Search over biaxial strain in the (001) plane for a target strain normal to the plane of Si4GeSnC4 (Imm2)

Target: a strain normal to the plane of 2.30 % for Si4GeSnC4 (Imm2), within 0.30 %. Parameter: biaxial strain in the (001) plane. Method: PBEsol in VASP. Settings other than -3, -1.5, +1.5 and +3 % cannot be run.

The first run, at +1.5 %, gives −1.33 %. The current result is too low. Since a crystal that is stretched in a plane usually gets thinner across it, the next run uses −1.5 %, on the side this indicates. It gives 1.17 %. A linear estimate from the last two points puts the target near −2.9 %. The run at −3 %, the closest available setting, gives 2.28 %. The result is within the tolerance, so no further runs are needed. Total: three runs.